SnO2 (P4_2/mnm): setting the band gap by adjusting the thickness of a film with (100) faces

To find the thickness of a film with (100) faces at which SnO2 (P4_2/mnm) has a band gap of 1.55 eV (within 0.02 eV), I did a series of revPBE runs with GPAW 26.7.0. For the geometries, I used structures that had been relaxed with PBEsol beforehand. The set-up only allows runs at 4.8, 7.2, 9.5 and 11.9 Å, so I can't check any intermediate values.

I started at 4.8 Å, which gave 1.89 eV. The first run used a setting at one end of the range, and its result was too high. That leaves only the settings on one side, so I tried 7.2 Å next, which gave 1.65 eV.

That step went the right way but not far enough, so I went further, to 9.5 Å, which gave 1.55 eV. That falls within the tolerance, so no further runs were needed.